To find the biaxial strain in its plane at which WTeSe (single layer) has a band gap of 0.99 eV, within 0.04 eV, a series of PBE calculations was run in CP2K 2026.2. Runs can be performed at 0, +1, +2 and +3 %, and at no settings in between.

The first run, at +2 %, gives 1.07 eV. To learn which way the value moves, a second run is made at 0 %, since the result so far is too high. This run gives 1.32 eV. A straight line through the last two runs reaches the target at about +2.6 %. The nearest available setting is +3 %, which gives 0.89 eV. Both neighbouring settings, +2 % and +3 %, miss the tolerance, although the target of 0.99 eV lies between their results. The search therefore reports +2 % as the closest, with 1.07 eV. Interpolating linearly between the two results gives an estimate of about +2.4 %.